Calculations with PBE+rVV10L in VASP are used to search 10 crystals that contain tantalum for a density of 10.923 g/cm³, within 0.300 g/cm³. One candidate is calculated at a time. The table below lists the known mean atomic mass for each candidate.

| candidate | structure | mean atomic mass (u) |
|---|---|---|
| Ta4Ru2C3N3 | P-62m | 83.7 |
| Ta3Si | Pm-3n | 142.7 |
| TaWMo2Si8 | Cmm2 | 65.1 |
| TiTaW2 | P4/mmm | 149.1 |
| TaB2 | P6/mmm | 67.5 |
| TaC | zinc blende | 96.5 |
| TaVN2 | Pmm2 | 65.0 |
| TaNbP2 | P-6m2 | 84.0 |
| Ta2Re3 | R-3m | 184.1 |
| LuTaN2F2 | P-4m2 | 70.3 |

Among crystals that contain tantalum, a higher mean atomic mass has in earlier results mostly gone with a higher density. The choice of candidates is guided accordingly.

1. Starting with Ta4Ru2C3N3, the calculation yields a density of 12.904 g/cm³.
2. To lower the result, the next crystal has a lower mean atomic mass: TaVN2, at 65.0 u. Its calculation gives 10.991 g/cm³.

This is the crystal that was sought, and the search ends.